The objective is to find, among 14 crystals that contain boron, a crystal whose band gap is 4.28 eV within 0.20 eV. Each candidate is calculated separately with PBE in Quantum ESPRESSO 7.5. The table below lists the mean nearest-neighbour distance of each candidate, as known from earlier calculations.

```json
[
  {"candidate": "TaB (rock salt)", "mean nearest-neighbour distance (Å)": 2.2977},
  {"candidate": "BN (zinc blende)", "mean nearest-neighbour distance (Å)": 1.5693},
  {"candidate": "ReWB (Fmmm)", "mean nearest-neighbour distance (Å)": 2.3654},
  {"candidate": "AlGaBP3 (C222_1)", "mean nearest-neighbour distance (Å)": 2.1342},
  {"candidate": "BAsO4 (I-4)", "mean nearest-neighbour distance (Å)": 1.5231},
  {"candidate": "W2B (I4/mcm)", "mean nearest-neighbour distance (Å)": 2.3922},
  {"candidate": "AlGa2B2P5 (R3m)", "mean nearest-neighbour distance (Å)": 2.1478},
  {"candidate": "GaIn2BN4 (Cm)", "mean nearest-neighbour distance (Å)": 1.8115},
  {"candidate": "Ti6Si2B (P-62m)", "mean nearest-neighbour distance (Å)": 2.5026},
  {"candidate": "KBS2 (R3m)", "mean nearest-neighbour distance (Å)": 2.1325},
  {"candidate": "SrSc2B2O7 (R32)", "mean nearest-neighbour distance (Å)": 1.6089},
  {"candidate": "NbBC2 (R3m)", "mean nearest-neighbour distance (Å)": 1.7808},
  {"candidate": "TiMo2B6 (R-3m)", "mean nearest-neighbour distance (Å)": 1.9484},
  {"candidate": "Sc2AlGaB2N6 (Cm)", "mean nearest-neighbour distance (Å)": 1.7337}
]
```

Previous results for crystals that contain boron suggest that a larger mean nearest-neighbour distance is mostly accompanied by a smaller band gap. The next candidate is chosen on this basis.

The first candidate is TaB, whose band gap comes out as 0.00 eV. Since the result falls short of the target, the next candidate should have a smaller mean nearest-neighbour distance. This is BAsO4 (1.5231 Å), which gives 4.23 eV. This crystal matches the target of 4.28 eV within the tolerance. The search ends after two runs.